Matching a target formation energy within a set of crystals that contain scandium

The task is to find, among 12 crystals that contain scandium, a crystal whose formation energy is -1.01 eV/atom within 0.10 eV/atom. We use AM05 in SIESTA and calculate one candidate after the other. For each candidate, the mean nearest-neighbour distance is known from earlier calculations, as shown in the table.

```
candidate            mean nearest-neighbour distance (Å)
Sc2AlGaN4 (P-1)                                     2.12
Sc2GaInO6 (P-3m1)                                   2.07
NaSc2AgTe4 (P4/mmm)                                 2.95
La2YScO6 (R3)                                       2.18
Sc2Si2O7 (C2/m)                                     1.72
YScGaN3 (P3m1)                                      2.24
YSc2N3 (I4/mmm)                                     2.21
Y2ScAlO6 (P-6m2)                                    2.01
ScV2N2Cl (P-6m2)                                    2.07
Sc2GaInS6 (P-3m1)                                   2.52
NaSc2CuTe4 (P4/mmm)                                 2.91
Sc2GaInSe6 (P-3m1)                                  2.64
```

To choose the next candidate, we use a trend seen in earlier results for crystals that contain scandium: those with a larger mean nearest-neighbour distance mostly have a higher formation energy.

Our first run is for NaSc2CuTe4, which gives -0.75 eV/atom.

Since we are above the target, we move to a smaller mean nearest-neighbour distance and try Sc2GaInSe6, with a mean nearest-neighbour distance of 2.64 Å. This gives -0.93 eV/atom.

The result is within the tolerance, and this crystal is the one the search was after.